## WMoSe2S2 (P-6m2): adjusting biaxial strain in the (0001) plane to reach a chosen minimum direct gap

Task for WMoSe2S2 (P-6m2): tune the biaxial strain in the (0001) plane until the minimum direct gap hits 0.48 eV, within 0.03 eV. All runs use PBE+D3(BJ) in GPAW. The only settings we can calculate are -3, -1.5, 0 and +1.5 %.

First run at -1.5 %: 0.88 eV. Too high so far, and the direction is unclear from a single run. We add a run at -3 %: 1.10 eV.

The linear estimate from the last two runs points to +1.2 %. We run at +1.5 %, the closest setting we have, and get 0.50 eV. That is within the tolerance. The search takes three runs in total.